The question here is which of 12 crystals that contain selenium has a maximum zone-centre phonon frequency without LO shift of 336 cm⁻¹, within 9 cm⁻¹, with the maximum zone-centre phonon frequency without LO shift calculated for one candidate at a time at the PBEsol+D3(BJ) level in GPAW.

As a starting point, the volume per atom of every candidate is available from earlier calculations, and these values are given in the following table.

\begin{tabular}{lr}
\hline
candidate & volume per atom (Å³) \\
\hline
Hg4TeSe3 (P-43m) & 29.37 \\
GaSe (P-6m2) & 23.12 \\
BeCdSeS (P3m1) & 19.81 \\
Ga4Te2SeS (P3m1) & 25.04 \\
Zn2TeSe (R3m) & 24.17 \\
MgZnSe2 (P-6m2) & 22.34 \\
Al2Se2BrCl (Pmm2) & 21.29 \\
Li2Ga2TeSe3 (C2) & 23.64 \\
ZnCdSe2 (P3m1) & 24.30 \\
CdSe (wurtzite) & 27.17 \\
Zn4TeSe3 (P-43m) & 22.88 \\
CdSnSe2 (P4/mmm) & 23.18 \\
\hline
\end{tabular}

Among crystals that contain selenium, earlier results indicate that a larger volume per atom mostly goes together with a lower maximum zone-centre phonon frequency without LO shift, which served as a guide in selecting the next candidate.

1. The search starts with CdSe, for which the calculation gives 196 cm⁻¹.
2. Because the last value is too low, ZnCdSe2 is chosen next for its smaller volume per atom of 24.30 Å³, yielding 222 cm⁻¹.
3. As the result falls short of the target, the search turns to a crystal with a smaller volume per atom, namely Al2Se2BrCl (21.29 Å³), and obtains 396 cm⁻¹.
4. Drawing a straight line through the two most recent results places the target at a volume per atom of roughly 22.33 Å³, which leads to MgZnSe2 (22.34 Å³) and a result of 335 cm⁻¹.

The crystal thus satisfies the requirement, and the search concluded after four runs.